Out of 12 crystals that contain lithium, we look for a crystal whose minimum direct gap comes to 5.186 eV, allowing 0.100 eV. Its minimum direct gap is computed candidate by candidate with HSE06 in the unnamed plane-wave code. The structures used here were not relaxed with the same method but had been relaxed beforehand with PBEsol. The mean atomic mass is already known for every candidate, and the table below lists it.

| candidate | structure | mean atomic mass (u) |
|---|---|---|
| LiAuRe2O8 | I-4 | 58.7 |
| Li2WGeO6 | P4/m | 36.6 |
| LiCuIBr | P3m1 | 69.3 |
| LiCuBrF | P3m1 | 42.3 |
| LiYSe2 | R-3m | 63.4 |
| LiGaO2 | P4_12_12 | 27.2 |
| Li2PtO2 | Immm | 48.2 |
| CaLiBi | P4/nmm | 85.3 |
| LiAlCo4Se8 | F-43m | 64.4 |
| LiH2N | I-4 | 5.7 |
| KNa2LiO2 | I4mm | 20.7 |
| LiBiO3 | P2_1/c | 52.8 |

In earlier results for crystals that contain lithium, a higher mean atomic mass has mostly been accompanied by a smaller minimum direct gap. We use this trend to decide which of the candidates to examine.

The search begins with Li2WGeO6, which yields 3.608 eV.

Because the last value is too low, the next candidate should have a lower mean atomic mass. LiH2N, at 5.7 u, is chosen and yields 5.146 eV.

This is within the tolerance around the target of 5.186 eV, so the crystal sought has been found.